We seek, among 8 crystals of space group Pmmm, a crystal whose formation energy equals -0.1614 eV/atom to within 0.0050 eV/atom, calculating the formation energy of each candidate in turn with VASP using PBE+rVV10L.

For all candidates the mean atomic mass is available in advance, as the following table shows.

\begin{tabular}{lr}
\hline
candidate & mean atomic mass (u) \\
\hline
Ta2Al3Ru3 & 93.3 \\
MnZnNi2 & 59.4 \\
NbWMo2Ge8 & 87.5 \\
Ta2Ni3Ru3 & 105.1 \\
NbV2WGe8 & 80.0 \\
Hf2NbWGe8 & 101.2 \\
Ta2Co3Ru3 & 105.2 \\
Ta2NbWGe8 & 101.6 \\
\hline
\end{tabular}

For crystals of space group Pmmm, earlier results show that the mean atomic mass and the formation energy mostly move in opposite directions, with a higher mean atomic mass usually coinciding with a lower formation energy, and the search made use of this.

Ta2NbWGe8 is taken as the first candidate and yields -0.1920 eV/atom. The value lies below the target, which points to a candidate whose mean atomic mass is lower. For Hf2NbWGe8, with 101.2 u, the result is -0.2423 eV/atom. Contrary to the guiding rule, the result for Hf2NbWGe8 lies further from the target, so factors other than the mean atomic mass also play a part. Because the last value is too low, Ta2Al3Ru3 is chosen next for its lower mean atomic mass of 93.3 u, yielding -0.4196 eV/atom. Against expectation, Ta2Al3Ru3 takes the search further from the target, showing that the mean atomic mass does not account for everything. Since the target is undershot, the next candidate is MnZnNi2, whose mean atomic mass is lower at 59.4 u, and it returns -0.1580 eV/atom. This value matches the target of -0.1614 eV/atom within the tolerance, so this crystal is the one sought.